The aim is to find the biaxial strain in the (0001) plane that brings the minimum direct gap of GaN (wurtzite) to 1.920 eV, to within 0.010 eV. Calculations use PBEsol in FLEUR. Only the settings -0.75, 0, +0.75 and +1.5 % are available for runs.

At 0 %, the first result is 1.889 eV.

Since the result falls short and a single run cannot show the direction, we probe -0.75 %. The result is 1.918 eV.

Since this falls within the tolerance, no further run is needed.